The question here: at what biaxial strain in the (0001) plane does the maximum zone-centre phonon frequency without LO shift of Pd (P6_3/mmc) reach 196.79 cm⁻¹, within 0.60 cm⁻¹? We answer it with MEAM calculations in LAMMPS 22 Jul 2025. In this set of calculations, runs are possible at 0, +1, +2 and +3 % and nowhere in between.

The first run, at 0 %, gives 194.08 cm⁻¹. We started at the edge of the range and landed too low. From here the search can only go one way, so we try +1 %. This gives 196.79 cm⁻¹. This lands close enough to 196.79 cm⁻¹, and we stop.